# Step by step: matching a target density among crystals that contain nickel

We have 10 crystals that contain nickel, and we want to find one with a density of 9.3 g/cm³, within 0.2 g/cm³. The density is calculated with PBEsol in GPAW, one candidate at a time. We already know the mean atomic mass of every candidate. It is shown in the table below.

```
candidate,structure,mean atomic mass (u)
CaMnNiP2,I-4m2,43.13
HfNiBi2O6,R3,75.11
Ni3PtGe4,R3,82.71
CdNi2Ru,Heusler,82.72
TaNbAl4Ni2,Cm,62.40
MnInNi2,Heusler,71.79
CoNiW2,Pmmm,121.33
NiPdSi2,P2_1/m,55.32
ZrTi2NiSi4,Pm,44.75
MnNi6Pt,Fm-3m,75.27
```

Earlier results for crystals that contain nickel show that those with a higher mean atomic mass mostly have a higher density as well. We can use this to guide our choice among the candidates.

To begin, we calculate CaMnNiP2 and obtain a density of 5.0 g/cm³.

Too low. So the next pick has a higher mean atomic mass. HfNiBi2O6, with 75.11 u, gives 9.6 g/cm³.

Joining the last two results with a straight line points to a mean atomic mass near 73.02 u. We choose MnInNi2, whose mean atomic mass of 71.79 u is closest, and get 9.0 g/cm³.

Here the search stops without a result. If we follow the rule that guided it and look at the values gathered so far, the mean atomic mass we are after should be between 71.79 u and 75.11 u. No untried candidate sits inside those bounds. Of all the crystals we computed in three runs, HfNiBi2O6 came closest, with a value of 9.6 g/cm³.